Our aim was to find a candidate among 10 crystals of space group P3m1 with a minimum direct gap within 0.1 eV of 2.0 eV. The calculations were done one crystal at a time in ABINIT 10.8.3 with WC. From earlier calculations we already know the volume per atom for every candidate. These values are shown here:

```json
[
  {"candidate": "Al2SbAs", "volume per atom (Å³)": 25.9},
  {"candidate": "InBN2", "volume per atom (Å³)": 10.4},
  {"candidate": "Si5Ge", "volume per atom (Å³)": 20.4},
  {"candidate": "CdZnS2", "volume per atom (Å³)": 21.9},
  {"candidate": "LiAlTe2", "volume per atom (Å³)": 26.1},
  {"candidate": "LiInTe2", "volume per atom (Å³)": 29.2},
  {"candidate": "AlGa2As2P", "volume per atom (Å³)": 21.9},
  {"candidate": "AlInP2", "volume per atom (Å³)": 22.8},
  {"candidate": "GaBN2", "volume per atom (Å³)": 8.6},
  {"candidate": "ScBN2", "volume per atom (Å³)": 10.0}
]
```

To pick candidates, we used a trend from earlier results for crystals of space group P3m1. There, a larger volume per atom mostly comes with a smaller minimum direct gap.

The first candidate is CdZnS2, and its minimum direct gap comes out as 1.3 eV.

This is too low, so next we tried a crystal with a smaller volume per atom: Si5Ge, whose volume per atom is 20.4 Å³. It gives 1.4 eV.

Drawing a straight line through the two latest results, we expect the target near a volume per atom of 11.4 Å³. The closest remaining candidate is InBN2 at 10.4 Å³, which gives 0.8 eV.

For InBN2, the result moved away from the target, against the rule of thumb, so the volume per atom is not all that counts. We carried on with the search. With the result below the target, we turn to a smaller volume per atom. The candidate GaBN2 has a volume per atom of 8.6 Å³ and gives 3.3 eV.

From a straight line through the last two results, the target lies at a volume per atom of about 9.5 Å³. The nearest candidate left is ScBN2, with 10.0 Å³, giving 2.0 eV.

So this is the crystal we were looking for.